### Selecting one of the crystals of three elements by its effective electron mass

This memo covers a search through 8 crystals of three elements for an effective electron mass of 0.40 mₑ, with a tolerance of 0.01 mₑ. I run PBE calculations in VASP on one candidate at a time. From earlier calculations I already have the band gap of every candidate. They are listed here.

| candidate | band gap (eV) |
|---|---|
| Ca4ZnO5 (I4/m) | 3.0 |
| LuYO3 (R-3c) | 3.6 |
| RbAgS (I4/mmm) | 1.7 |
| Sr4Sb2O (I4/mmm) | 1.0 |
| ScAl5N6 (R3) | 3.8 |
| Ag3I2Br (P-3m1) | 0.8 |
| Cd2PbF6 (I4/mmm) | 2.6 |
| YAgO2 (R-3m) | 1.1 |

I picked the candidate using earlier results for crystals of three elements, where the effective electron mass is mostly larger when the band gap is larger. For Ag3I2Br, the first candidate, I get 0.16 mₑ. Below the target, so next comes Ca4ZnO5, whose band gap is larger at 3.0 eV. It gives 0.40 mₑ. The result meets the target value 0.40 mₑ, so this is the crystal I was looking for.